Which strain along [11-20] under uniaxial stress brings the transverse strain of Os (hcp) to 0.210 %? We accept results within 0.050 %. Each run is done with UPET 0.3.1 at the PET-OMat-S level. The list of possible settings is fixed: -2, -1, +1 and +2 %. Runs at other settings are not possible.

The first run, at +2 %, gives -0.440 %. So far the result is too low. From physics, a crystal that is stretched in one direction usually shrinks across it. The next setting is chosen on the side this points to. +1 % gives -0.220 %. From a linear estimate, the target lies at about -1.0 %. We pick -1 %, the nearest available setting, and get 0.232 %. That is within the tolerance of the target. The search ends here.